Among 12 crystals that contain magnesium, we look for one with a minimum direct gap of 6.4 eV, to within 0.2 eV. Candidates are calculated one after another with PBEsol in VASP. Before these calculations, all structures were relaxed with a different method, PBE. The mean atomic mass of each candidate is already known and is listed below.

| candidate | mean atomic mass (u) |
|---|---|
| Mg2SiSnN4 (I-4) | 31.4 |
| MgZn2CdO4 (P3m1) | 41.4 |
| NaMgAs (P4/nmm) | 40.7 |
| Mg2TiGeO6 (R3) | 26.5 |
| MgZn2CdO4 (P-42m) | 41.4 |
| MgZr2O5 (Cmcm) | 35.8 |
| MgZn3CdO5 (R3m) | 41.3 |
| MgV2O6 (C2/m) | 24.7 |
| MgZn2Te3 (P3m1) | 89.6 |
| MgZn2O3 (Cmc2_1) | 33.8 |
| Sr2MgMoO6 (Fm-3m) | 39.1 |
| MgF2 (Pa-3) | 20.8 |

Earlier results for crystals that contain magnesium show that those with a higher mean atomic mass mostly have a smaller minimum direct gap. This guides the choice of the next candidate.

We start with MgZn3CdO5 and obtain 0.3 eV. The value falls short of the target. A crystal with a lower mean atomic mass is next, MgF2 with 20.8 u, and it gives 6.5 eV. That meets the tolerance. The search ends here after two runs.